### Selecting from crystals of space group R32 by formation energy

This section searches 12 crystals of space group R32 for a formation energy of -3.0835 eV/atom, within 0.1000 eV/atom. Each candidate is calculated in turn with LAK in VASP 6.6.1. The table shows the mean nearest-neighbour distance for each candidate. These values were obtained in earlier calculations.

```
candidate,mean nearest-neighbour distance (Å)
SrZrAl2O6,1.9690
Mg5Au,3.0207
SrTiGa2O6,1.9455
Ta3CN2,2.2556
SrTiAl2O6,1.9198
Mg5Pb,3.1943
Ta3C2N,2.2697
LaScAl2O6,1.9750
VMo2N3,2.1452
BaZrAl2O6,2.0087
LaLuAl2O6,1.9934
ZrAl2PbO6,1.9865
```

Within crystals of space group R32, the formation energy is mostly higher where the mean nearest-neighbour distance is larger. This rule from earlier results directs the search.

Candidate 1 is LaLuAl2O6, with a formation energy of -3.5891 eV/atom. Too low a value calls for a larger mean nearest-neighbour distance. The next candidate is VMo2N3, at 2.1452 Å. The result is -0.6641 eV/atom. A linear estimate from the last two results gives a mean nearest-neighbour distance of about 2.0196 Å. The closest remaining candidate is BaZrAl2O6, with 2.0087 Å. Its result is -3.1748 eV/atom. The result matches the target of -3.0835 eV/atom within the tolerance. The search ends with this crystal.